Locating the strain along [001] under uniaxial stress at which Nb3Sb (Pm-3n) reaches a target density

The question is which strain along [001] under uniaxial stress brings the density of Nb3Sb (Pm-3n) to 9.352 g/cm³, within 0.008 g/cm³. Calculations with PBEsol in GPAW answer it. Runs are available only at -3.6, -2.4, -1.2 and 0 %.

Starting at −3.6 %, the calculation gives 9.465 g/cm³.
Stretching a crystal usually lowers its density. With the value too high, the next run uses −2.4 % and gives 9.410 g/cm³.
By a linear estimate the target lies at about −1.1 %. The next run is at the nearest available setting, −1.2 %: 9.355 g/cm³.
This meets the target of 9.352 g/cm³ within tolerance, so no further runs are needed.